Screening crystals that contain cadmium by volume per atom

The aim is to find, among 15 crystals that contain cadmium, a crystal whose volume per atom is 13.43 Å³ within 0.60 Å³. We use RPBE in VASP and calculate one candidate at a time.

For guidance, the table below gives the known mean atomic mass of each candidate.

| candidate | mean atomic mass (u) |
|---|---|
| Zn2CdSb2P4 (P-42m) | 67.8 |
| CaCd (CsCl type) | 76.2 |
| CdGeAsN (P3m1) | 68.5 |
| BeCdSn2P4 (I-4) | 60.3 |
| Zn2CdO3 (P3m1) | 48.5 |
| Mg3CdO4 (P-43m) | 31.2 |
| CdTe (rock salt) | 120.0 |
| CdGeBiN (P3m1) | 102.0 |
| CdF2 (fluorite) | 50.1 |
| CdCuS2 (P-4m2) | 60.0 |
| HgCdSe2 (P3m1) | 117.7 |
| Ti2CdN2 (P4mm) | 47.2 |
| MgCdSe2 (R3m) | 73.7 |
| Hf2Cd (I4/mmm) | 156.5 |
| CdSnP2 (I-42d) | 73.3 |

The choice is guided by a trend seen in earlier results for crystals that contain cadmium: a higher mean atomic mass mostly means a larger volume per atom. Our first choice is CdGeAsN, with a result of 21.01 Å³. The result is above the target. Next is Mg3CdO4, with a lower mean atomic mass of 31.2 u, which gives 13.69 Å³. So this is the crystal that matches the target of 13.43 Å³, and the search ends.